Search over strain along [001] under uniaxial stress for a target volume per atom of Zr2HfTiO8 (P-42m)

At which strain along [001] under uniaxial stress does the volume per atom of Zr2HfTiO8 (P-42m) reach 10.616 Å³, within 0.007 Å³? PBEsol calculations in ABINIT 10.8.3 answer this. Runs can be done only at -3, -2, -1 and 0 %.

A first calculation at −3 % yields 10.522 Å³. The current result is too low. Because stretching a crystal usually gives it more volume, the step goes to −1 %. It gives 10.614 Å³. The result is close enough to 10.616 Å³, and the search ends here.